**A crystal with a set maximum atomic spin moment among films that contain nickel**

11 films that contain nickel are candidates. Target maximum atomic spin moment: 3.8 μB, within 0.1 μB. Each is calculated in turn with vdW-DF2 in SIESTA. Before these runs, each structure was relaxed with PBEsol.

From earlier calculations, the candidates have the following densities of states near the Fermi level.

| candidate | crystal structure | film | DOS within 0.2 eV of the Fermi level (states/eV per atom) |
|---|---|---|---|
| Co3Ni2Ru(11-20) | P3m1 | 7.6 Å | 1.391 |
| CoNiPd(11-20) | P3m1 | 3.9 Å | 1.371 |
| Fe3Ni2(0001) | R-3m | 12.1 Å | 1.177 |
| Ni3Au2(0001) | – | 10 Å, Au at the surface | 1.242 |
| Co2Ni3(0001) | – | 10 Å, Co at the surface | 1.356 |
| Fe2CoNi(110) | Pmmm | 6.1 Å | 1.071 |
| Co2Ni(0001) | CdI2 type | 18.0 Å | 1.070 |
| Ni3Cu2(0001) | – | 10 Å, Cu at the surface | 1.214 |
| NiPd(10-10) | R-3m | 4.6 Å | 1.530 |
| MnFe2NiPt2(110) | P4/mmm | 3.8 Å | 0.829 |
| Co4Ni(100) | C2/m | 7.1 Å | 1.099 |

The choice is guided by earlier results for films that contain nickel: where the density of states near the Fermi level is higher, the maximum atomic spin moment is mostly smaller.

Beginning with Ni3Au2(0001), the result is 0.7 μB. That is too low, so the next candidate has a lower density of states near the Fermi level: Co2Ni(0001), with 1.070 states/eV per atom. It gives 1.7 μB. The value lies below the target, and a candidate with a lower density of states near the Fermi level is taken: MnFe2NiPt2(110) (0.829 states/eV per atom), which gives 4.1 μB. The search ended without a match after three runs. From the results so far and the search rule, the wanted crystal should have a density of states near the Fermi level between 0.829 states/eV per atom and 1.070 states/eV per atom, but no untried candidate falls in that range. The closest result was that of MnFe2NiPt2(110), at 4.1 μB.